At which biaxial strain in the (001) plane does the volume per atom of RbOs2O6 (Fd-3m) come to 15.528 Å³, within 0.030 Å³? This was answered with PET-OMat-S calculations in UPET. Runs were possible only at 0, +1, +2 and +3 %.

At 0 %, the first run gave 14.966 Å³.

The last value came out too low. As stretching a crystal usually gives it more volume, the appropriate side was clear, and +2 % produced 15.340 Å³.

A straight line through the two latest runs gave about +3.0 % for the target, so the next run was at +3 %, the closest available. It gave 15.521 Å³.

That met the target of 15.528 Å³ within the tolerance, which closed the search.